**Selection from crystals of three elements by minimum direct gap**

One candidate at a time, the minimum direct gap of 16 crystals of three elements is calculated with PW91 in GPAW 26.7.0 until one comes to 0.896 eV, within 0.200 eV. The crystal structures had been relaxed beforehand with PBE.

The following table gives the known mean atomic mass of every candidate.

\begin{tabular}{lrr}
\hline
candidate & structure & mean atomic mass (u) \\
\hline
WSBr & F-43m & 98.60 \\
MgSiN2 & Pna2\_1 & 20.10 \\
SrTiO3 & I4/mcm & 36.70 \\
TiSnO4 & Cmmm & 38.43 \\
ZrHf2O6 & C222 & 60.47 \\
Sc2GaN3 & P-3m1 & 33.61 \\
KAsF6 & R-3 & 28.50 \\
BaTiO3 & R3m & 46.64 \\
NaGaO2 & P6\_3/mmc & 31.18 \\
SiGeO4 & P2\_1 & 27.45 \\
YNiBi & half-Heusler & 118.86 \\
Li3SbTe4 & I-42m & 81.62 \\
Sc2InN3 & P-3m1 & 41.13 \\
PbTiO3 & P4mm & 60.61 \\
AgBiS2 & R-3m & 95.24 \\
GaInN2 & Pmn2\_1 & 53.14 \\
\hline
\end{tabular}

Earlier results for crystals of three elements show that those with a higher mean atomic mass mostly have a smaller minimum direct gap. This guides the choice.

First calculated: MgSiN2, at 4.423 eV. This is too high, so the next candidate has a higher mean atomic mass: Li3SbTe4, with 81.62 u. It gives 0.789 eV. The target value 0.896 eV is met by this crystal, and the search stops.